# Search of crystals that contain iodine for a given Young's modulus

This search looks for a crystal among 12 crystals that contain iodine whose Young's modulus comes to 41.97 GPa, to within 2.00 GPa. Each is calculated in turn with PET-MAD-S 1.6 in UPET.

Volume per atom of the candidates, from earlier calculations:

```
candidate                  volume per atom (Å³)
Cd2AsI (R-3m)                              26.9
RbPbI3 (cubic perovskite)                  50.5
Li4IN (R-3m)                               15.6
Cs4SnPb3I12 (I4/m)                         48.8
KCuAgI3 (Pmm2)                             33.6
Cs2LiInI6 (P4/mmm)                         42.7
K5ICl4 (P4/mmm)                            33.4
ScCu2IN2 (P-6m2)                           14.4
Li3SI (R3)                                 21.2
LiCuIBr (R3m)                              26.3
Sn2INF4 (Pmmm)                             22.8
Ge4Sb2IBr (Cm)                             27.9
```

Earlier results for crystals that contain iodine show that a larger volume per atom mostly comes with a lower Young's modulus. This guides the choice of candidate. Starting point Li4IN, result 57.10 GPa. This is too high, so a crystal with a larger volume per atom comes next: Sn2INF4, whose volume per atom is 22.8 Å³. It gives 66.11 GPa. Sn2INF4 breaks the rule of thumb. Other factors besides volume per atom matter here. Result too high. Next candidate K5ICl4, volume per atom 33.4 Å³, larger than before. Result 20.67 GPa. Straight-line estimate for volume per atom: 28.4 Å³. Of the remaining crystals, Ge4Sb2IBr (27.9 Å³) comes closest. Result 43.34 GPa. Match found after four runs: this is the crystal that was sought.